Here is our question. At which biaxial strain in the (11-20) plane does the mean nearest-neighbour distance of RhRu (R-3m) reach 2.648 Å, within 0.002 Å? We answer it with PBE calculations in Quantum ESPRESSO. Keep in mind that only a few settings are available. They are -2.25, -1.5, -0.75 and 0 %.

We begin at 0 %. The first run gives 2.693 Å. The current value is too high. Here the physics helps, since stretching a crystal usually moves its atoms apart. The next setting is therefore -0.75 %. It gives 2.681 Å.

Draw a straight line through the last two runs. It reaches the target at about -2.81 %. The nearest available setting is -2.25 %, which gives 2.647 Å. We have hit the target within the tolerance. The search is over.

Every run we made so far appears in the table below. The runs are listed from first to last.

\begin{tabular}{lr}
\hline
strain (\%) & mean nearest-neighbour distance (Å) \\
\hline
0 & 2.693 \\
-0.75 & 2.681 \\
-2.25 & 2.647 \\
\hline
\end{tabular}